Among 12 crystals of space group P4/mmm, I looked for one with an elastic constant C44 of 24 GPa to within 4 GPa. The calculations were done with MACE-MPA-0 in MACE, one candidate at a time. For reference, these are the volumes per atom of the candidates, known from earlier calculations:

```
candidate   volume per atom (Å³)
La2NiSiO6                 11.357
V3Zn8Pd                   14.301
Pt6PbSb                   17.368
EuZrSO2                   18.017
Mg5HgO6                   10.869
KNaAu2                    27.005
Ta3GaRu2                  16.380
YScAl2O6                   9.909
Ba3ZnP2Te                 36.967
CsGeI2Br                  41.215
TiTa2VC4                  10.410
CoNi2Cu4Pt                12.132
```

For crystals of space group P4/mmm, earlier results suggest that the volume per atom and the elastic constant C44 mostly move in opposite directions: a larger volume per atom tends to mean a lower elastic constant C44. I chose the candidates with this in mind.

1. Starting with CsGeI2Br, the result was 10 GPa.
2. That is too low, so the next candidate has a smaller volume per atom: Ba3ZnP2Te, with 36.967 Å³. It gave 11 GPa.
3. The value is too low, so the next choice was KNaAu2, whose volume per atom is smaller at 27.005 Å³. It came out at 14 GPa.
4. Too low, so the search moved to a smaller volume per atom. The next candidate, EuZrSO2 with 18.017 Å³, gave 23 GPa.

That matches the target of 24 GPa within the tolerance, so this is the crystal I was looking for. It took four runs to find it.